For Zr3HfCu2 (P2/m), the shear strain between [001] and [010] is varied until the mean nearest-neighbour distance equals 2.770 Å within 0.002 Å. All runs use vdW-DF-cx in SIESTA. Runs can be performed at the following settings only: 0, +1.5, +3 and +4.5 %.

First, 0 % is tried, giving 2.804 Å. The result from the first run, made at one end of the settings, is too high. The search is thus confined to one side, and +1.5 % follows. The value obtained is 2.798 Å.

The last change moved toward the target without reaching it. At +3 %, further along, 2.786 Å is obtained. A straight line through the two latest results meets the target at about +5.0 %. The setting +4.5 % is taken as nearest and gives 2.771 Å. This is close enough to the target. The search was completed in four runs.

A summary of every run is given below, in the order of execution.

| strain (%) | mean nearest-neighbour distance (Å) |
|---|---|
| 0 | 2.804 |
| 1.5 | 2.798 |
| 3 | 2.786 |
| 4.5 | 2.771 |